This search goes through 9 sheets that contain gallium until one reaches an ionisation energy of 6.3 eV within 0.1 eV. Calculations use PBE+D3(BJ) in the unnamed code, one candidate at a time.

Earlier calculations give the following values of mean nearest-neighbour distance for the candidates.

<table>
<tr><th>candidate</th><th>form</th><th>mean nearest-neighbour distance (Å)</th></tr>
<tr><td>GaInTeSe</td><td>2 layers</td><td>2.64</td></tr>
<tr><td>GaIn3Se3S</td><td>single layer</td><td>2.54</td></tr>
<tr><td>AlGaTe2</td><td>2 layers</td><td>2.58</td></tr>
<tr><td>Ga3SeS2</td><td>2 layers</td><td>2.37</td></tr>
<tr><td>GaSe</td><td>3 layers</td><td>2.46</td></tr>
<tr><td>Ga2SeS</td><td>single layer</td><td>2.38</td></tr>
<tr><td>Ga3Te2Se</td><td>single layer</td><td>2.52</td></tr>
<tr><td>GaS</td><td>single layer</td><td>2.34</td></tr>
<tr><td>GaInSe2</td><td>3 layers</td><td>2.57</td></tr>
</table>

For sheets that contain gallium, earlier results link a larger mean nearest-neighbour distance to a lower ionisation energy in most cases. This trend guides which candidate is tried next. The search begins with GaIn3Se3S, whose ionisation energy is 6.0 eV. Since the value is too low, we choose Ga3Te2Se, whose mean nearest-neighbour distance is smaller at 2.52 Å. The result is 5.1 eV. For Ga3Te2Se, the result moved the wrong way. The mean nearest-neighbour distance is evidently not the only factor. Since the value is too low, we choose GaS, whose mean nearest-neighbour distance is smaller at 2.34 Å. The result is 6.3 eV. It is the crystal that was looked for, found after three runs.